Here we have 12 crystals of space group R3m, and we want the one whose density is 8.32 g/cm³, give or take 0.20 g/cm³. The density of each candidate gets calculated with PBEsol+D3(BJ) in VASP 6.6.1, one after the other. For every candidate, we already know the mean atomic mass, listed here:

\begin{tabular}{lr}
\hline
candidate & mean atomic mass (u) \\
\hline
NaHS & 18.7 \\
Hg2TeSe & 151.9 \\
In2AsP & 83.9 \\
AlInAsP & 61.9 \\
Al2TeSe & 65.1 \\
BiSbTe2Se & 133.0 \\
LiAlSe2 & 48.0 \\
MgZnO2 & 30.4 \\
AlInSbAs & 84.6 \\
AlCuSe2 & 62.1 \\
AlAgSe2 & 73.2 \\
Zn2In2S5 & 57.9 \\
\hline
\end{tabular}

Going by earlier results for crystals of space group R3m, those whose mean atomic mass is higher mostly have a density that is higher. That steers the next pick.

The first candidate is AlInSbAs, and it gives 5.05 g/cm³. Below the target. Next is Hg2TeSe, whose mean atomic mass is higher at 151.9 u, giving 8.22 g/cm³. So this is the crystal we were looking for.